For AlSb (zinc blende), the task is to locate the thickness of a film with (110) faces that gives an ionisation energy of 5.077 eV, with a tolerance of 0.004 eV. The runs are done with r2SCAN+rVV10 in VASP 6.6.1. The atomic positions and cell shapes had already been relaxed with PBEsol before the present calculations. The calculations can only be run at the following settings: 4.4, 8.7, 13.1 and 17.4 Å.

A first calculation at 4.4 Å yields 5.361 eV. Since the first run, made at the end of the range, gave a value that was too high, every setting that could lower it lies on the same side. We take 13.1 Å next and find 5.086 eV. We continue in the same direction to 17.4 Å, since the last step did not go far enough, and obtain 5.077 eV. With this value inside the tolerance, the search is complete after three runs.

All of the runs discussed so far are collected in the following table in the order they were carried out.

```
thickness (Å)  ionisation energy (eV)
4.4                             5.361
13.1                            5.086
17.4                            5.077
```